The task is to find, among 9 crystals that contain gallium, one with a formation energy of −0.32 eV/atom, within 0.01 eV/atom. Candidates are calculated one by one with PBE in VASP 6.6.1. Below are the candidates with their volume per atom, taken from earlier calculations.

```
candidate     structure  volume per atom (Å³)
SrGa9Co2         P6/mmm                 17.78
La2Ga7Co          P-4m2                 19.80
TmMn6GaGe5         P6mm                 14.46
GaIn2As2P         I-4m2                 26.58
Ba3Ga4Ni4         I-43m                 21.35
Sc2GaN3           P-3m1                 10.94
Tb3Ga5Co2Si4       Immm                 16.92
Lu3Ga8Co3          Immm                 16.80
Ga2In6Te7S         Amm2                 31.73
```

The choice is guided by earlier results. For crystals that contain gallium, a larger volume per atom mostly means a higher formation energy. For the first candidate, Ga2In6Te7S, the formation energy is −0.30 eV/atom. This is too high. The next candidate should have a smaller volume per atom. GaIn2As2P, at 26.58 Å³, gives −0.26 eV/atom. The result for GaIn2As2P moved away from the target, against the rule of thumb. So the volume per atom is not all that counts. The search continues. Since the result is too high, the next choice is Ba3Ga4Ni4, with a smaller volume per atom of 21.35 Å³. The calculation gives −0.32 eV/atom. Its result lies within the tolerance of the target value, −0.32 eV/atom. This crystal is the one sought.